On the choice of pressure that gives GaP (wurtzite) a desired lattice parameter a

We ask what pressure brings the lattice parameter a of GaP (wurtzite) to 3.880 Å, allowing a deviation of 0.002 Å. The answer is sought through calculations with SevenNet-0 in SevenNet. The search is confined to the settings 0, 0.5, 1, 1.5 and 2 GPa, since these are the only ones at which a run can be made.

A first calculation at 0 GPa yields 3.890 Å. It is known that pressure usually shortens the lattice parameters. With the current value too high, this fixes the side on which the search must continue, and the run with 1 GPa returned 3.871 Å. Drawing a straight line through the last two points, one expects the target near 0.53 GPa. The run at 0.5 GPa, the nearest setting to this, yields 3.881 Å. That is close enough to 3.880 Å, so no further run is needed.